Selection of a crystal by bulk modulus from crystals of space group Pm

This search looked for a bulk modulus of 72 GPa, within 3 GPa, among 11 crystals of space group Pm. The bulk modulus was computed candidate by candidate with PET-OMAD-S in UPET.

The table below records the volume per atom of each candidate, taken from earlier calculations.

```
candidate    volume per atom (Å³)
In4As3P                      27.5
Al2Cu3Ag3                    14.1
Sc4AlGa3N8                   12.4
Hf3NbAlSi3                   16.8
Zn3HgTeSe2S                  24.4
Cd2Pb6Se5S3                  25.8
Ga2In4AsP5                   24.0
Si7C                         17.2
AlGa3SbAs2P                  23.4
Si7SnC8                      11.0
AlGa3As2P2                   21.4
```

Earlier results for crystals of space group Pm showed that those with a larger volume per atom mostly had a lower bulk modulus. This trend guided the choice of candidates.

The search began with Zn3HgTeSe2S, which gave 56 GPa.

Too low. A smaller volume per atom was sought, and AlGa3SbAs2P, at 23.4 Å³, gave 63 GPa.

From the last two points, a straight line gave about 22.1 Å³ for the volume per atom at the target. AlGa3As2P2, with 21.4 Å³, was nearest among those left and gave 72 GPa.

With this result inside the tolerance, the crystal was identified and no further candidates were examined. The search used three runs.